Below, the pressure is varied for FePdAs2Se2 (P2_1) until its lattice parameter c lies within 0.0060 Å of 5.8216 Å. The calculations were done in VASP with PBEsol. Keep in mind that runs exist for 0, 2.5, 5, 7.5 and 10 GPa only.

The first run, at 0 GPa, gives 5.8601 Å. At this point the result is too high. It is known that pressure usually shortens the lattice parameters. The search therefore continues with 5 GPa, and the value becomes 5.7943 Å.

The last two runs, joined by a straight line, point to about 2.9 GPa. The nearest available setting is 2.5 GPa. It gives 5.8257 Å. Since this is within the tolerance, the search is complete.